Finding the biaxial strain in the (001) plane that gives CaF2 (fluorite) a chosen band gap

The aim is to find the biaxial strain in the (001) plane at which CaF2 (fluorite) has a band gap of 8.123 eV, within 0.003 eV. Each run is an r2SCAN calculation in Quantum ESPRESSO 7.5. The structures come from an earlier relaxation with PBEsol. The available settings are -3, -2, -1 and 0 %, and no others can be run.

A first run at −1 % gives 8.095 eV. The result is too low, but a single run does not show the direction. The next run, at −2 %, gives 8.124 eV.

That meets the target within the tolerance, so the search finishes with two runs. An interpolation between the runs puts exactly 8.123 eV at about −1.97 %.